Of 9 crystals of space group Cmcm, we looked for one with a mean nearest-neighbour distance of 1.5833 Å to within 0.0300 Å, calculating the mean nearest-neighbour distance with SevenNet-0 in SevenNet 0.13.0 for one candidate at a time. Each candidate's mean atomic mass, known beforehand, is listed here.

| candidate | mean atomic mass (u) |
|---|---|
| NaNbO3 | 33 |
| TaSbS5 | 66 |
| CuSeO4 | 34 |
| CoSO4 | 26 |
| CsCu2Cl3 | 61 |
| MgSnO3 | 38 |
| NdCN2F | 41 |
| BaZnO2 | 59 |
| Li2ZnGe | 38 |

Earlier results for crystals of space group Cmcm showed that those with a higher mean atomic mass mostly had a larger mean nearest-neighbour distance, and this guided the choice.

1. For the first candidate, NdCN2F, the mean nearest-neighbour distance came out as 1.7141 Å.
2. This was too high, so the next candidate had a lower mean atomic mass: CuSeO4, at 34 u. It gave 1.7293 Å.
3. Against the rule, the result for CuSeO4 was further from the target. Factors other than the mean atomic mass played a part, and the search went on. Since the result was too high, we chose CoSO4, with a lower mean atomic mass of 26 u. It gave 1.5789 Å.

This crystal was the one sought, which ended the search.